The aim is to find the biaxial strain in the (0001) plane that gives CuPtSn2 (P-3m1) a Fermi velocity of 8.9 ×10⁵ m/s, to within 0.1 ×10⁵ m/s. Runs with LDA in FLEUR MaX-R8.1 settle the question. Runs are available only at the following settings: -1, 0, +1 and +2 %.

At 0 %, the starting point, the result is 9.7 ×10⁵ m/s. Since the result lies above the target and one run says nothing about the trend, a second run is made at +1 %. It yields 9.4 ×10⁵ m/s.

From a straight line through the two latest results, the target should be reached at roughly +2.7 %. At +2 %, the nearest setting available, the result is 8.9 ×10⁵ m/s. That is within the tolerance of the target, so the search ends after three runs in total.